The aim is to find, among 10 crystals of space group P3m1, one with a minimum direct gap of 1.84 eV, within 0.08 eV. Candidates are calculated one by one with PBE+D3(BJ) in VASP. Before these calculations, all structures were relaxed with PBEsol. Known values of mean atomic mass for the candidates:

| candidate | mean atomic mass (u) |
|---|---|
| Al2InP3 | 43.6 |
| Zn3SeS2 | 56.5 |
| Cu2IBr | 83.5 |
| AlGaInAs3 | 72.7 |
| MgZn3TeS3 | 55.5 |
| Al2SbP | 51.7 |
| AlGa2N3 | 34.7 |
| ZnCd2Te3 | 112.2 |
| Si3SnC4 | 31.4 |
| MgZnO2 | 30.4 |

In earlier results for crystals of space group P3m1, the minimum direct gap is mostly smaller when the mean atomic mass is higher. This is used to choose the next candidate.

First calculated: Cu2IBr, at 0.71 eV.

The result falls short of the target. Next is a crystal with a lower mean atomic mass, Al2SbP (51.7 u), which gives 0.32 eV.

The result for Al2SbP lies further from the target, although the mean atomic mass suggested otherwise. The search continues with this in mind. Since the value is below the target, a candidate with a lower mean atomic mass follows: MgZnO2, at 30.4 u. Result: 1.80 eV.

The target value 1.84 eV is met by this crystal, and the search stops.